Among 10 films that contain sulfur, one with an electron affinity of 4.11 eV (tolerance 0.09 eV) is sought. The electron affinity is calculated candidate by candidate using HSE06 in the unnamed code. All structures used here had previously been relaxed with r2SCAN.

For reference, the table below lists the band gap of every candidate from previous calculations.

| candidate | crystal structure | film | band gap (eV) |
|---|---|---|---|
| BaTiAg2S4(010) | I222 | 10.5 Å | 1.7 |
| CuSiAsS(11-20) | R3m | 7.5 Å | 1.2 |
| InBiS2(010) | P2_1/m | 11.1 Å | 0.9 |
| Ag2S3(100) | Fdd2 | 15.0 Å | 1.8 |
| CsCrS2(11-20) | R-3m | 7.3 Å | 1.6 |
| Zn3Hg2SeS4(11-20) | R3m | 5.9 Å | 2.6 |
| Hg3TeS2(11-20) | P3m1 | 6.6 Å | 1.5 |
| KYS2(11-20) | R-3m | 6.1 Å | 2.8 |
| ZnHg2TeS2(100) | Imm2 | 6.4 Å | 2.1 |
| In4CdSb4S(11-20) | R3m | 9.1 Å | 1.5 |

For films that contain sulfur, previous results suggest that the electron affinity is mostly smaller when the band gap is larger, and the candidates are chosen with this in mind. The search starts with ZnHg2TeS2(100), which gives 3.99 eV. Too low, so Ag2S3(100) is chosen next for its smaller band gap of 1.8 eV. Its result is 4.06 eV. That matches the target of 4.11 eV, and the search stops after two runs.